This workflow searches for the pressure that brings the lattice parameter a of ZnPb3S4 (R-3m) to 4.002 Å (tolerance 0.002 Å). Each run is a PBEsol calculation in VASP. The workflow supports runs at the following settings only: 0, 0.5, 1 and 2 GPa.

The search begins with a run at 2 GPa. The result is 3.958 Å. At this point the result is too low. It is known that pressure usually shortens the lattice parameters, so the search moves to 1 GPa, obtaining 3.978 Å. A straight line through the last two runs reaches the target at about -0.20 GPa. The nearest available setting is 0 GPa, which gives 4.001 Å. This meets the target of 4.002 Å within the tolerance, which concludes the search.